At what pressure does the lattice parameter b of Fe3Co3Ni2 (Pmmm) reach 3.527 Å, within 0.002 Å? To be settled by MEAM calculations in LAMMPS 22 Jul 2025. The available settings are 0, 2, 4 and 6 GPa. No runs are possible between or beyond them.

Run 1, at 0 GPa, gives 3.541 Å.

2 GPa next, because the value is too high and pressure usually shortens the lattice parameters. Result: 3.528 Å.

This is close enough to 3.527 Å, so the search ends here, after two runs.